**MnCoRhGe (F-43m): matching a target uniaxial stress through the strain along [111] under uniaxial stress**

In this example we wanted to know at which strain along [111] under uniaxial stress the uniaxial stress of MnCoRhGe (F-43m) reached 4.742 GPa, within 0.600 GPa. We answered this with LDA calculations in the unnamed plane-wave code. We could only run calculations at -2, -1, +1 and +2 %, so we limited the search to these settings.

As a starting point we chose -1 %. The result was -3.090 GPa. We were too low at this stage. Since more stretching needs more tensile stress, we moved to +1 %, on the side that should correct this. That run gave 2.719 GPa. The last two runs defined a straight line, which met the target at about +1.7 %. We chose +2 % as the nearest setting, and it gave 5.112 GPa. That met the target: at +2 % the value was 5.112 GPa. We needed three runs in total to reach 4.742 GPa.